**Screening crystals that contain zinc by band gap**

Among 12 crystals that contain zinc, one with a band gap of 3.34 eV is sought. The tolerance is 0.10 eV. Candidates are calculated one after the other with r2SCAN+D3(BJ) in GPAW. All structures had first been relaxed with r2SCAN. The table below gives the known mean atomic mass of each candidate.

```
candidate    structure  mean atomic mass (u)
LuZn         CsCl type                120.17
Zn3Al2N4          C2/c                 34.01
Zn2Cd4Te5Se       Pmm2                108.11
ZnCuTe2           P3m1                 96.03
ZnCdHgSe3         P3m1                102.55
ZnInBiTe           R3m                129.19
HgZnTe2             Cm                130.29
Zn2Al3InO8        R-3m                 32.47
CsZnAs3O6           R3                 47.19
Mg3ZnO4          P-43m                 25.29
ZnCu2PbS4       Pmn2_1                 65.99
ZnSe         rock salt                 72.18
```

The candidates are crystals that contain zinc. For such crystals that contain zinc, earlier results link a higher mean atomic mass with a smaller band gap in most cases. The choice relies on this link.

Zn2Al3InO8 is calculated first. Its band gap is 3.46 eV. That is too high. The next candidate has a higher mean atomic mass. It is CsZnAs3O6, with a mean atomic mass of 47.19 u. It gives 3.41 eV. This crystal is the one sought. The search ends.